# Searching crystals that contain antimony for a chosen transverse speed of sound

The task: find, among 10 crystals that contain antimony, a crystal whose transverse speed of sound equals 2.604 km/s to within 0.050 km/s. SevenNet-l3i5+D3(BJ) calculations in SevenNet 0.13.0 handle one candidate at a time.

Earlier calculations supply the mean nearest-neighbour distance for all candidates. We list them in the table below.

```
candidate          structure  mean nearest-neighbour distance (Å)
AlIn3Sb2P2               R3m                                 2.61
GaIn4Sb5                 I-4                                 2.74
Li2SbOF5                P3_1                                 1.93
Al5Ga2InSb4As4            P1                                 2.53
YPtSb           half-Heusler                                 2.83
Al5GaIn2Sb4As4            P1                                 2.53
Al4SbAs3                  Cm                                 2.49
NaLiNbSbO6                R3                                 2.01
In4SbAs2P               Amm2                                 2.62
Al2GaIn3Sb6               Cm                                 2.70
```

Among crystals that contain antimony, a larger mean nearest-neighbour distance mostly goes with a lower transverse speed of sound, according to earlier results. This guides our choice of candidates.

The first candidate is Li2SbOF5, and its transverse speed of sound comes out as 2.870 km/s.

The result exceeds the target. Next comes Al4SbAs3, whose mean nearest-neighbour distance is larger at 2.49 Å, and it yields 2.624 km/s.

This meets the target 2.604 km/s, so this crystal is the one we look for. The search ends after two runs.